The goal was to find, among 11 films that contain antimony, a crystal with an ionisation energy of 7.02 eV, give or take 0.02 eV. Candidates were calculated one by one with PBEsol in the unnamed plane-wave code. Below are the candidates together with their band gap, as found in earlier calculations.

| candidate | crystal structure | film | band gap (eV) |
|---|---|---|---|
| Ga4SbAsP2(010) | Cm | 10.0 Å | 0.66 |
| Al2Ga2InSb5(11-20) | R3m | 8.8 Å | 0.63 |
| In2SbAs(110) | I-42d | 8.9 Å | 0.79 |
| In3SbAsP(100) | Imm2 | 8.7 Å | 0.62 |
| CaMg2Sb2(10-11) | P-3m1 | 17.7 Å | 0.81 |
| Al2GaInSbAs3(010) | Cm | 8.3 Å | 0.94 |
| LiSbO3(11-20) | R-3 | 5.2 Å | 1.96 |
| CaAgSb(010) | Pnma | 6.8 Å | 0.38 |
| GaCdSbSe(11-20) | R3m | 19.4 Å | 0.66 |
| AlGaInSb3(100) | Imm2 | 8.9 Å | 0.61 |
| Ga3InSb2AsP(010) | Cm | 8.4 Å | 0.85 |

Earlier results for films that contain antimony showed that those with a larger band gap mostly had a higher ionisation energy, and this guided the choice.

The first candidate was Ga3InSb2AsP(010), with an ionisation energy of 4.84 eV. The value was too low, pointing to a larger band gap. The next candidate, LiSbO3(11-20) with 1.96 eV, gave 7.01 eV. With that result, the search had found its crystal after two runs.